Sought: the pressure that gives CsCaBr3 (cubic perovskite) a lattice parameter a of 5.5499 Å ± 0.0200 Å. Method: r2SCAN. Program: VASP. Calculations are available only at 0, 1.5, 3 and 6 GPa.

At 0 GPa, the calculation yields 5.7124 Å. The result is too high. The next setting, 1.5 GPa, was taken on the side indicated by the fact that pressure usually shortens the lattice parameters. It gave 5.6030 Å. The value moved toward the target without reaching it, so the setting is taken further, to 3 GPa. Result: 5.5173 Å. No setting meets the tolerance. The neighbouring settings 1.5 GPa and 3 GPa bracket the target 5.5499 Å, but neither result is close enough. The closest is 3 GPa, with 5.5173 Å. Linear interpolation between the two results reaches the target at about 2.4 GPa.

Runs are tabulated below in the sequence in which they were performed.

<table>
<tr><th>pressure (GPa)</th><th>a (Å)</th></tr>
<tr><td>0</td><td>5.7124</td></tr>
<tr><td>1.5</td><td>5.6030</td></tr>
<tr><td>3</td><td>5.5173</td></tr>
</table>